Steering the density of SrTiO3 (I4/mcm) with the biaxial strain in the (110) plane

The goal is to find the biaxial strain in the (110) plane at which the density of SrTiO3 (I4/mcm) comes to 5.14 g/cm³, give or take 0.01 g/cm³. The tool for this is r2SCAN, run in VASP. Runs were possible at a fixed set of values, namely -0.75, 0, +0.75 and +1.5 %.

We start at 0 %. The result is 5.09 g/cm³.

The value stands too low at this point. Because stretching a crystal usually lowers its density, the right move is clear. The search goes to -0.75 %. There it finds 5.14 g/cm³.

That counts as a match for 5.14 g/cm³. The search stops after two runs.